Which biaxial strain in the (001) plane gives Sn (diamond) the in-plane stress we want?

Using PBE in VASP 6.6.1, I look for the biaxial strain in the (001) plane at which the in-plane stress of Sn (diamond) equals -0.291 GPa, within 0.050 GPa. For this exercise, runs are possible at -1, -0.5, +0.5 and +1 % only.

At -1 %, the first result is -0.555 GPa.

With the value too low, I look at what we know: more stretching needs more tensile stress. This points me to -0.5 %, and that run gives -0.277 GPa.

That is close enough to -0.291 GPa, and the search ends.